The question addressed was at which pressure the Fermi velocity of WMo (R-3m) attains 6.90 ×10⁵ m/s, within 0.01 ×10⁵ m/s. It was answered by PBEsol calculations performed with Quantum ESPRESSO. The accessible settings are restricted to 0, 3, 6 and 12 GPa, and no runs are possible at any other value.

A first calculation was made at 0 GPa, yielding 6.86 ×10⁵ m/s. A value below the target was obtained in the first run, which used a setting at one end of the range. The search is therefore continued on the one remaining side, with 6 GPa. The result is 6.95 ×10⁵ m/s. Drawing a straight line through the last two points yields about 2.7 GPa for the target. The next run was therefore performed at 3 GPa, giving 6.90 ×10⁵ m/s. The target of 6.90 ×10⁵ m/s is thus met within the tolerance, and the search is ended after three runs.